# Finding the right biaxial strain in the plane normal to [111] for the volume per atom of CdTe (zinc blende)

In this part we want to find the biaxial strain in the plane normal to [111] at which the volume per atom of CdTe (zinc blende) reaches 36.62 Å³, within 0.05 Å³. To answer this we ran calculations with PBE in the unnamed plane-wave code. The runs were limited to 0, +0.42, +0.83, +1.67 and +2.08 %, so no other settings were available to us.

The run at 0 % comes out at 36.23 Å³. So far the value is too low. We know that stretching a crystal usually gives it more volume, so the next step was +0.42 %, which gave 36.42 Å³. A linear estimate based on the last two runs gives about +0.86 %. We ran +0.83 %, as close to that as possible, and obtained 36.61 Å³. That does it. +0.83 % gives 36.61 Å³, and we reached the target of 36.62 Å³ in three runs.